**Finding the biaxial strain in the (001) plane that gives ZrTi2Pb3O9 (Pmm2) a chosen volume per atom**

The task is to find the biaxial strain in the (001) plane at which ZrTi2Pb3O9 (Pmm2) has a volume per atom of 14.21 Å³, within 0.01 Å³, using PBE in Quantum ESPRESSO. Calculations are available only at -0.8, 0, +0.8 and +1.6 %.

At 0 %, the first run gives 14.41 Å³. Too high, but a single run gives no direction. A second run at +1.6 % gives 14.21 Å³. That is close enough to 14.21 Å³. The search needed two runs in all.